The aim is to find which of 10 crystals of space group R3m that contain sulfur has a volume per atom of 26.03 Å³, within 0.30 Å³. The volume per atom is calculated for one candidate at a time with PBE in Quantum ESPRESSO. The candidates and their known mean atomic mass are as follows.

| candidate | mean atomic mass (u) |
|---|---|
| Mg2Zn3SeS4 | 45.20 |
| Zn2Cd3S5 | 62.83 |
| MnCdS2 | 57.87 |
| ZnCd4Te3S2 | 96.19 |
| KScTeS | 60.93 |
| MgZn4S5 | 44.61 |
| CdS | 72.23 |
| Mg3Cd2TeS4 | 55.36 |
| Mg5Te2S3 | 47.29 |
| Tl3AsS3 | 112.03 |

In earlier results for crystals of space group R3m that contain sulfur, the mean atomic mass and the volume per atom mostly rise together: a higher mean atomic mass comes with a larger volume per atom. This is used to select candidates.

Starting with MnCdS2, the result is 24.06 Å³. The result is too low, so the next candidate has a higher mean atomic mass: CdS, at 72.23 u. It gives 26.14 Å³. This crystal meets the target, which ends the search.